# Tuning the lattice parameter c of Pt3Se4S2 (P3m1) through the share of Se replaced by Br

At which share of Se replaced by Br does the lattice parameter c of Pt3Se4S2 (P3m1) reach 14.89 Å, to within 0.03 Å? Calculations with PBE+D3(BJ) in the unnamed code answer the question. The available runs cover 0, 3.57, 6.25 and 25 % and nothing in between.

We start at 3.57 % and obtain 14.32 Å. The result lies below the target, and one run cannot tell whether to raise or lower the setting. A second run at 6.25 % probes this and gives 14.39 Å. A linear estimate from the last two results points to about 25.4 %. We run the nearest available setting, 25 %, and get 14.90 Å. This lies close enough to the target to end the search.